### Shear strain between [001] and [010] required for a target mean nearest-neighbour distance in Fe2CoNi2Pt3 (Pmm2)

The shear strain between [001] and [010] at which Fe2CoNi2Pt3 (Pmm2) has a mean nearest-neighbour distance of 2.5892 Å (tolerance 0.0030 Å) is determined from a series of PBE calculations with VASP 6.6.1. Calculations are available only at 0, +2.25, +4.5 and +6.75 %.

The first run, at 0 %, gives 2.5966 Å.

Run 1 was placed at a boundary setting and returned a value above the target. All remaining candidates lie on one side of it. The next run, at +4.5 %, returned 2.5703 Å.

By a linear estimate from the two latest runs, the target lies at about +1.3 %. The run is made at +2.25 %, the nearest possible setting, and gives 2.5894 Å.

This satisfies the tolerance for the target value 2.5892 Å, and the search ends after three runs.